Task: find which of 13 crystals of space group P-43m has a bulk modulus of 49.93 GPa, within 4.00 GPa. Bulk modulus is calculated one candidate at a time with SevenNet-0 in SevenNet. For each candidate, the mean nearest-neighbour distance is available from earlier calculations. The values are as follows.

| candidate | mean nearest-neighbour distance (Å) |
|---|---|
| BaNa3LuSe4 | 2.8763 |
| GaIn3P4 | 2.4780 |
| Ti4NiPt3Ge4 | 2.5075 |
| Ga4Sb3P | 2.5348 |
| Zn4Se3S | 2.4252 |
| Ga3InAs4 | 2.5236 |
| SiGe7 | 2.4527 |
| In4BiAs3 | 2.7355 |
| Be4Te3O | 1.9878 |
| TaSi3Ge4 | 2.4539 |
| GeC7 | 1.6133 |
| NaLiZn3Te4 | 2.7266 |
| Na2Zn3Te4 | 2.7963 |

In earlier results for crystals of space group P-43m, the mean nearest-neighbour distance and the bulk modulus mostly move in opposite directions. A candidate with a larger mean nearest-neighbour distance is therefore expected to have a lower bulk modulus.

1. The search starts with GeC7: bulk modulus is 248.40 GPa.
2. To bring the value down, NaLiZn3Te4 (mean nearest-neighbour distance 2.7266 Å, so larger) is tried: 30.75 GPa.
3. The last two results, joined by a straight line, point to a mean nearest-neighbour distance of about 2.6285 Å. Next is Ga4Sb3P (2.5348 Å): 45.05 GPa.
4. A straight-line estimate gives a mean nearest-neighbour distance of about 2.4693 Å. Of the remaining candidates, GaIn3P4 at 2.4780 Å is nearest. Result: 59.01 GPa.
5. Ga3InAs4 follows, chosen for its larger mean nearest-neighbour distance of 2.5236 Å. Result: 52.27 GPa.

This is close enough to 49.93 GPa. The crystal sought has been found after five runs.